To find the strain along [0001] under uniaxial stress at which Ce2Pt3Ru3B4 (P6/mmm) attains a mean nearest-neighbour distance of 2.267 Å, within 0.001 Å, we performed a series of PBEsol calculations with VASP. Since runs are possible only at -0.75, 0, +0.75 and +1.5 %, the answer is restricted to these values.

An initial calculation at 0 % yields 2.264 Å. It is known that stretching a crystal usually moves its atoms apart. As the current result was too low, this pointed to +1.5 % as the next setting, and the run there gave 2.270 Å. Drawing a straight line through the last two points suggests that the target is reached at roughly +0.75 %. At the nearest available setting, +0.75 %, the calculation yields 2.267 Å. The result is thus within the tolerance, and the search concluded after three runs in total.